We look for the strain along [11-20] under uniaxial stress that brings the transverse strain of TaTe2 (R-3m) to 0.3 % (tolerance 0.1 %), using LDA in SIESTA. Runs are possible only at -3, -1.5, +1.5 and +3 %.

A run at +1.5 % opens the search with -0.3 %.

The current result is too low. It is known that a crystal that is stretched in one direction usually shrinks across it. This points to -1.5 %, which gives 0.3 %.

That is within the tolerance. The search ends after two runs.